Target: a mean nearest-neighbour distance of 2.5039 Å for SiGeSn (P3m1), within 0.0007 Å, reached by adjusting the strain along [11-20] under uniaxial stress. Method: PET-OMAD-S, in UPET 0.3.1. The possible settings for a run are limited to -3, -2, -1 and 0 %, so the answer has to be found among these values.

At 0 %, the starting point, the calculation gives 2.5088 Å. The present result is too high, and stretching a crystal usually moves its atoms apart. This points to -1 % as the next setting. There the value comes out at 2.5040 Å. This value satisfies the tolerance, so the protocol stops at this point.